We sought the biaxial strain in the (001) plane at which the density of TiO2 (Pbca) reaches 4.07 g/cm³, within 0.01 g/cm³. The density was calculated with PBEsol in GPAW. Only -1.5, -0.75, 0, +0.75 and +1.5 % are available as settings for the runs.

At 0 %, the result is 4.13 g/cm³. The current result is too high. Because stretching a crystal usually lowers its density, the search moved to +0.75 %, which gave 4.10 g/cm³. A straight line through the last two runs reaches the target at about +1.50 %. The nearest available setting is +1.5 %, which gives 4.07 g/cm³. This is within the tolerance, and the search ends.